The task was to find, by calculation with PBE in GPAW, the strain along [11-20] under uniaxial stress at which Si5GeSn2 (P3m1) has a volume per atom of 24.38 Å³ within 0.01 Å³. I should say that runs are possible at -1, -0.5, 0, +0.5 and +1 % and at nothing in between.

I started at 0 %, which gave 24.46 Å³. The value so far is too high. Since stretching a crystal usually gives it more volume, the next setting belongs on the side that corrects this, so I tried -1 %, which gives 24.32 Å³. Going by a straight line through the last two points, the target should be reached near -0.57 %. The nearest available setting, -0.5 %, gave 24.39 Å³. That meets the target within the tolerance, so there was no need to go further. In all, the search used three runs.